We have 11 crystals that contain indium and want the one whose effective electron mass is 0.152 mₑ, give or take 0.020 mₑ. Each candidate is calculated separately with PBE+D3(BJ) in SIESTA. Before these calculations, the structures had been relaxed with a different method, PBEsol. Here are the minimum direct gaps of the candidates, taken from calculations done before:

```
candidate          minimum direct gap (eV)
Al2GaInS6 (Pm)                        1.48
In2O3 (C2/m)                          0.87
Ga3InN4 (P3m1)                        0.82
AlGaIn2S6 (Cm)                        1.68
Al2GaIn2N5 (R3m)                      0.88
AlIn2AsP2 (I-4m2)                     1.06
In2AsP (I-42d)                        0.32
InAuS3 (C2/c)                         0.53
AlInCu2O4 (P-3m1)                     1.37
GaIn4AsP4 (Cm)                        0.63
Al2GaIn2As5 (R3m)                     0.40
```

For crystals that contain indium, previous results suggest that the minimum direct gap and the effective electron mass tend to rise together. So a candidate with a larger minimum direct gap is likely to have a larger effective electron mass as well.

I started with Al2GaIn2As5, which gives 0.045 mₑ. Too low. A larger minimum direct gap should help, so GaIn4AsP4 is next, with a minimum direct gap of 0.63 eV, and it gives 0.057 mₑ. We are below the target, so I chose In2O3, which has a larger minimum direct gap (0.87 eV). The calculation gives 0.150 mₑ. So this crystal is the one, found after three runs.